At what pressure does the density of EuO (rock salt) reach 8.81 g/cm³, within 0.02 g/cm³? Calculations with r2SCAN in the unnamed code answer the question. Runs were possible at a fixed set of values, namely -2, -1, 0, 0.3, 0.7, 1.5, 3, 5, 7.5 and 10 GPa.

The search begins at 0 GPa, which gives 8.68 g/cm³.

The value stands too low at this point. Because pressure raises the density, the right move is clear. The search goes to 1.5 GPa. There it finds 8.80 g/cm³. That counts as a match for 8.81 g/cm³. The search stops after two runs.